We search for the share of In replaced by Al that brings the maximum zone-centre vibration frequency of In3AsP2 (Cm) to 365 cm⁻¹ ± 20 cm⁻¹. All runs use PET-MAD-S 1.6+D3(BJ) in UPET. Calculations can be done at 0, 33.3, 50, 83.3 and 100 % only.

At 33.3 %, the first run gives 421 cm⁻¹. This lies above the target. A second setting, 0 %, is tried to find the direction. The result is 328 cm⁻¹. The target of 365 cm⁻¹ lies between the results for 0 % and 33.3 %, which are neighbouring settings. Neither result is within the tolerance. The closest is 0 %, with 328 cm⁻¹. A straight line between the two results reaches the target at about 13 %.